At which strain along [010] under uniaxial stress does NaHO (Cmcm) reach a mean nearest-neighbour distance of 1.433 Å, within 0.001 Å? Runs with PBE in SIESTA answer this. Runs are possible only at -4.5, -3, -1.5 and 0 %.

The first calculation, at 0 %, returns 1.436 Å. As stretching a crystal usually moves its atoms apart, a value that is too high calls for a step toward -3 %. That run gives 1.429 Å. The last two runs put the target at about -1.3 % on a straight line. The closest setting, -1.5 %, gives 1.433 Å. Close enough to the target of 1.433 Å. Search finished.